**A search over pressure for the wanted lattice parameter a of Si3GeC2 (Cmc2_1)**

Which pressure brings the lattice parameter a of Si3GeC2 (Cmc2_1) to 2.9864 Å? We accept anything within 0.0050 Å. To find out, we run PBEsol in VASP. The catch is that runs exist for 0, 4, 8 and 16 GPa and for nothing in between.

The first run is at 4 GPa. It gives 3.0073 Å. The value came out too high. What we know is that pressure usually shortens the lattice parameters. So 8 GPa is the sensible next step. It gives 2.9830 Å. That meets the target. At 8 GPa the value is 2.9830 Å. It took two runs.